Target: a minimum direct gap of 3.924 eV ± 0.006 eV for Mg2SiGeO6 (Cc). Setting varied: strain along [010] under uniaxial stress. Method: TPSS, run in VASP. Before these calculations, each structure was relaxed with r2SCAN. Runs are possible only at the following settings: 0, +1.2, +2.4 and +3.6 %.

At +1.2 % the first run gives 4.012 eV. Since the value is too high and the direction is not yet known, the next run is at +3.6 %. It gives 3.924 eV. This meets the target: +3.6 % gives 3.924 eV, after two runs.